The task is to find, among 11 crystals of three elements, one with a density of 8.046 g/cm³ (within 0.200 g/cm³). Candidates are calculated one by one using PBEsol in Quantum ESPRESSO 7.5.

The mean atomic mass of each candidate is known in advance and listed here.

```
candidate                  mean atomic mass (u)
TiMoN2 (P-6)                               43.0
TiNF (half-Heusler)                        27.0
InTlSe2 (I4/mcm)                          119.3
MgTiN2 (I-42d)                             25.0
LiAuTe (Cmcm)                             110.5
NaAuTe (P6_3/mmc)                         115.9
Al5B2As7 (R3m)                             48.6
Sc6RhTe2 (P-62m)                           69.8
MnNiBr4 (P4/nbm)                           72.2
Ta6SiGe (Pm-3)                            148.3
ScBiO3 (cubic perovskite)                  60.4
```

In earlier results for crystals of three elements, the density was mostly higher where the mean atomic mass was higher. This helps decide which candidate to try.

The search opens with TiNF, whose density is 4.647 g/cm³. The last result sits below the target. Next comes MnNiBr4, with its higher mean atomic mass of 72.2 u, and it gives 5.240 g/cm³. That is too low, so next is a crystal with a higher mean atomic mass. This is LiAuTe, at 110.5 u, and it gives 8.053 g/cm³. Found it after three runs. The search ends.